# Selection by minimum direct gap among crystals with the antifluorite structure

This entry records a search among 9 crystals with the antifluorite structure for one with a minimum direct gap of 4.414 eV, to within 0.100 eV. Candidates are calculated one after another using HSE06@PBE in GPAW 26.7.0. The geometries were not relaxed in these calculations but taken from an earlier relaxation with r2SCAN.

The mean atomic mass is already known for every candidate and is listed below.

| candidate | mean atomic mass (u) |
|---|---|
| Ca2Ge | 50.93 |
| K2Se | 52.39 |
| K2O | 31.40 |
| Li2S | 15.31 |
| Na2Se | 41.65 |
| Na2Te | 57.86 |
| Li2O | 9.96 |
| Li2Se | 30.95 |
| Li2Te | 47.16 |

For crystals with the antifluorite structure, previous results indicate that the minimum direct gap is mostly smaller when the mean atomic mass is higher. This is used to order the candidates.

1. First, K2O was calculated, giving 3.776 eV.
2. Too low. Following the rule of thumb, Li2Se was chosen next for its lower mean atomic mass of 30.95 u, and it gave 4.352 eV.

This identifies the crystal in question, and no further candidates were examined.